**Picking out one of the crystals with the spinel structure by its shear modulus**

Which of these 12 crystals with the spinel structure has a shear modulus of 17.0 GPa, within 2.0 GPa? We find out by calculating shear modulus for one candidate after another with SevenNet-l3i5 in SevenNet. Earlier calculations give us the mean nearest-neighbour distance for each candidate, listed here:

\begin{tabular}{lr}
\hline
candidate & mean nearest-neighbour distance (Å) \\
\hline
Mn2SiO4 & 1.839 \\
Mn2NiSe4 & 2.374 \\
Mg2PbO4 & 2.107 \\
Mn2GeO4 & 1.926 \\
Sc2ZnO4 & 2.069 \\
Cr2GeO4 & 2.068 \\
Al2CuSe4 & 2.457 \\
MgAl2O4 & 1.941 \\
MgAl2Se4 & 2.573 \\
MnGa2O4 & 2.038 \\
Cr2CdS4 & 2.440 \\
Mn2NiTe4 & 2.538 \\
\hline
\end{tabular}

Earlier results for crystals with the spinel structure show that those with a larger mean nearest-neighbour distance mostly have a lower shear modulus. We can use that to guide the choice.

1. Our first calculation is for Mn2SiO4, and it gives 43.6 GPa.
2. Since the result is above the target, we pick Mg2PbO4 with its larger mean nearest-neighbour distance of 2.107 Å. That gives 45.2 GPa.
3. So Mg2PbO4 took us further from the target, even though mean nearest-neighbour distance said otherwise. Mean nearest-neighbour distance is only a rough guide, and the search continues. Since the result is above the target, we pick Cr2CdS4 with its larger mean nearest-neighbour distance of 2.440 Å. That gives 26.8 GPa.
4. The value being too high, the search turns to Mn2NiTe4, which has a larger mean nearest-neighbour distance (2.538 Å). Its calculated value is 18.0 GPa.

So this is the crystal we were looking for.